The question is at which pressure the lattice parameter b of FeCo2Te4 (C2/m) reaches 3.84 Å, within 0.01 Å, and PBE calculations in VASP are used to find it. We can run the calculation at 0, 2.5, 5 and 10 GPa and at no other setting.

At 0 GPa, the first result is 3.87 Å. At this point the result is too high. We know that pressure usually shortens the lattice parameters, so the search moves to 5 GPa, and that run gives 3.82 Å.

From a straight line through the last two runs, the target should be met at around 3.0 GPa. The closest setting is 2.5 GPa, and it gives 3.84 Å. That is within the tolerance of the target, so the search stops here.

Putting the runs together in the order they were made gives the following table.

\begin{tabular}{lr}
\hline
pressure (GPa) & b (Å) \\
\hline
0 & 3.87 \\
5 & 3.82 \\
2.5 & 3.84 \\
\hline
\end{tabular}